## Looking through single layers that contain sulfur for a given electron affinity

Among 12 single layers that contain sulfur, I searched for one with an electron affinity of 4.448 eV, within 0.070 eV. The calculations used WC in SIESTA, one candidate per run. Here is the band gap of each candidate, taken from earlier calculations.

```
candidate  band gap (eV)
Ga2TeS              1.78
TiSn3S8             0.36
Zr2TiS6             0.53
NbReWS6             1.37
Zr2SnS6             0.54
BiSb5S9             0.65
ZrTiSnS6            0.66
PtS2                1.79
GeBiSbS4            0.77
Pt2SnS6             1.98
ZrSn3S8             0.58
HfSn3S8             0.62
```

For single layers that contain sulfur, earlier results link the two properties in opposite directions. Those with a larger band gap mostly have a smaller electron affinity. I picked candidates on that basis.

Zr2TiS6 came first. Its electron affinity is 5.560 eV. The result is above the target. I moved to a crystal with a larger band gap, NbReWS6 with 1.37 eV. It comes out at 4.380 eV. So this is the crystal that meets 4.448 eV.